Target: a formation energy of −1.5955 eV/atom, within 0.0300 eV/atom, among 9 crystals that contain rhenium. Candidates are computed one by one using rev-vdW-DF2 in VASP 6.6.1. Below are the volumes per atom of the candidates, as found in earlier calculations.

\begin{tabular}{lr}
\hline
candidate & volume per atom (Å³) \\
\hline
TaReTe4 (P-6m2) & 26.084 \\
NbReTe3S (P3m1) & 23.835 \\
CrReO6 (P2\_1/m) & 11.791 \\
ReSnSe2S2 (P2/m) & 21.521 \\
ReMoS4 (Pm) & 17.622 \\
Re2TeSeS2 (P3m1) & 19.739 \\
TaReSn2S8 (P2/m) & 21.692 \\
ReWTe3S (P3m1) & 23.453 \\
TiReTe4 (P-6m2) & 26.273 \\
\hline
\end{tabular}

Among crystals that contain rhenium, a larger volume per atom has mostly gone with a higher formation energy in earlier results. The choice follows this.

The first candidate is ReSnSe2S2, with a formation energy of −0.2915 eV/atom. Since the value is too high, we pick CrReO6 with its smaller volume per atom (11.791 Å³) and obtain −1.5816 eV/atom. The result is within tolerance, so this is the crystal sought, and the search ends after two runs.